I want to find the strain along [0001] under uniaxial stress at which the volume per atom of AlW3C2 (P6_3/mmc) reaches 12.251 Å³, within 0.006 Å³, using PBEsol calculations in VASP 6.6.1. The settings open to me are -2.4, -1.6, -0.8 and 0 %, and nothing else.

At 0 % the result is 12.323 Å³. The current value is too high, and stretching a crystal usually gives it more volume. That points me to −0.8 %, which came out at 12.286 Å³. A straight line through the last two runs reaches the target at about −1.56 %. The nearest setting available is −1.6 %, which gives 12.247 Å³. Close enough to 12.251 Å³. Search done.